The goal is to find the share of Cl replaced by Br that gives LiCl (rock salt) a mean nearest-neighbour distance of 2.75 Å, within 0.01 Å. Calculations with PBE in Quantum ESPRESSO are used for this. Results can be computed for 0, 25, 50, 75 and 100 %, but not for any other setting.

I started at 50 %. This gives 2.67 Å.

So far the value is too low. A single run cannot show the direction. The next run is at 100 %. It gives 2.75 Å.

The result matches 2.75 Å within the tolerance. So the search stops after two runs.